The aim is to find the shear strain between [0001] and [11-20] at which the mean nearest-neighbour distance of Al2O3 (R-3c) reaches 1.8502 Å, within 0.0006 Å. This is determined with PBEsol calculations in the unnamed plane-wave code. Runs are available at 0, +1.5, +3 and +4.5 % and at no intermediate or further settings.

The first calculation is done at 0 % and gives 1.8614 Å.

With the first run at the edge of the range giving too high a value, the search could only move in one direction. +3 % was therefore used next and gave 1.8540 Å.

From the last two runs, a linear estimate gives roughly +4.5 %. The next run is therefore at +4.5 %, the nearest possible setting, and gives 1.8500 Å.

The result is within the tolerance, which ends the search. In total, three runs were needed.

The following table gives every run described above, in the order performed.

| strain (%) | mean nearest-neighbour distance (Å) |
|---|---|
| 0 | 1.8614 |
| 3 | 1.8540 |
| 4.5 | 1.8500 |